We looked for a density of 4.841 g/cm³, within 0.100 g/cm³, among 13 crystals with the rock-salt structure that contain tellurium. One candidate at a time was calculated with PET-MAD-S 1.6 in UPET. For all candidates, the mean atomic mass is known in advance, as listed below.

| candidate | mean atomic mass (u) |
|---|---|
| ScTe | 86.28 |
| SnTe | 123.16 |
| GaTe | 98.66 |
| MgTe | 75.95 |
| CuTe | 95.57 |
| CdTe | 120.00 |
| YTe | 108.25 |
| SrTe | 107.61 |
| PbTe | 167.40 |
| LuTe | 151.28 |
| BaTe | 132.47 |
| CaTe | 83.84 |
| InTe | 121.21 |

Earlier results for crystals with the rock-salt structure that contain tellurium show that those with a higher mean atomic mass mostly have a higher density. This trend guides the choice of candidates. CuTe was calculated first and gave a density of 7.745 g/cm³. The value was too high. The next candidate, MgTe, has a lower mean atomic mass of 75.95 u, and it gave 4.782 g/cm³. It is therefore the crystal that was looked for. The search required two runs.